# Effect of biaxial strain in the (11-20) plane on the volume per atom of In6SbAs5 (P3m1), with a target value in view

I search for the biaxial strain in the (11-20) plane that brings the volume per atom of In6SbAs5 (P3m1) to 27.5 Å³ ± 0.1 Å³, calculating with LDA in SIESTA 5.4.2. Available settings: -4.5, -3, -1.5 and 0 %. Calculations at other settings are not possible.

Run one, at 0 %: 28.7 Å³. The value so far is too high. Since stretching a crystal usually gives it more volume, I moved to -3 %, which gives 27.7 Å³. The last step went the right way but not far enough, so I go on to -4.5 %. It gives 27.2 Å³. Outcome: no suitable setting. -4.5 % and -3 % are neighbouring settings whose results enclose 27.5 Å³, but each misses the tolerance. Best of the two is -3 % (27.7 Å³). By linear interpolation the target would be met at about -3.6 %.